For LiHg (CsCl type), the share of Hg replaced by Mg giving a bulk modulus of 27.2 GPa, within 0.4 GPa, was sought. The runs used r2SCAN in the unnamed code. Runs were available for 0, 25, 50, 75 and 100 %, and only for these.

The first run, at 0 %, gave 35.7 GPa. The first run used a setting at one end of the range and gave a value that was too high. The search therefore moved to the only side left and tried 25 %, which gave 35.2 GPa. The step had been in the right direction but too short. The next run, at 50 %, went further and gave 33.4 GPa. Moving in the same direction, the next run was at 75 %, which gave 29.6 GPa. A straight line through the last two runs reached the target at about 91 %. The nearest available setting was 100 %, which gave 27.0 GPa. This lay close enough to 27.2 GPa, and the search was ended after five runs.